**Adjusting biaxial strain in the (001) plane to set the volume per atom of Ga6Se7 (P2_1/m)**

The question is at which biaxial strain in the (001) plane the volume per atom of Ga6Se7 (P2_1/m) equals 21.40 Å³, to within 0.02 Å³. It is answered by PBEsol calculations carried out in GPAW. Runs are available only at the following settings: 0, +0.5, +1 and +1.5 %.

At 0 %, the calculated value is 21.13 Å³.

The current result is too low. It is known that stretching a crystal usually gives it more volume. Accordingly, +0.5 % is chosen next. Result: 21.23 Å³.

Assuming a linear dependence between the last two runs gives +1.35 %. The closest setting available, +1.5 %, yields 21.44 Å³.

A setting between +0.5 % and +1.5 % is required, so the next run is at +1 %. The value obtained is 21.34 Å³.

The search ends without a setting that satisfies the tolerance. Adjacent settings +1 % and +1.5 % bracket the target of 21.40 Å³, but both miss it by more than the tolerance. +1.5 % comes closest, with 21.44 Å³. By linear interpolation, the target would be reached at about +1.30 %.